Calculations with PBE in GPAW with local orbitals locate the biaxial strain in the (001) plane that brings the minimum direct gap of Ge3SnO8 (C2/m) to 0.819 eV, within 0.020 eV. Results are available solely for -1, -0.5, 0, +0.5 and +1 %.

Run one, at +1 %, gives 0.504 eV. The next run uses 0 % and gives 0.640 eV. It lies on the only remaining side, because the first run, at an extreme setting, was too low. By a straight line through the two latest runs, the target lies at about -1.32 %, so -1 % is next, giving 0.827 eV. As this lies within the tolerance, no further runs are needed. The search took three runs.